**Which of the crystals of three elements reaches the wanted volume per atom**

We search 11 crystals of three elements for a volume per atom of 10.8 Å³ within 0.2 Å³, running PBE+U in VASP 6.6.1 for one candidate after another.

The table below lists the known mean atomic mass for every candidate.

| candidate | structure | mean atomic mass (u) |
|---|---|---|
| Zn3FeO4 | Pmn2_1 | 39.50 |
| Fe2Te3O8 | C2/c | 47.88 |
| Na7Cr5O12 | C2/m | 25.54 |
| Mn2OF3 | Imma | 30.48 |
| ScFe2O4 | I4_1/a | 31.52 |
| Gd10Al3Ru | P6_3/mmc | 125.32 |
| Sr2Mn2O5 | Pbam | 40.57 |
| SmGdB12 | P4/mmm | 31.24 |
| Fe6OF11 | Amm2 | 31.11 |
| Li5MnF8 | Cmmm | 17.26 |
| WMoO6 | Amm2 | 46.97 |

Earlier results for crystals of three elements show that those with a higher mean atomic mass mostly have a larger volume per atom. This guides the choice of the next candidate.

For Mn2OF3, the first candidate, the calculated volume per atom is 12.5 Å³.

The result is above the target. We move to a lower mean atomic mass and try Li5MnF8 (17.26 u), which gives 10.5 Å³.

A linear estimate from the last two results points to a mean atomic mass near 19.24 u. The closest remaining candidate is Na7Cr5O12, at 25.54 u, with a result of 10.9 Å³.

With this result, the sought crystal is found and the search is complete.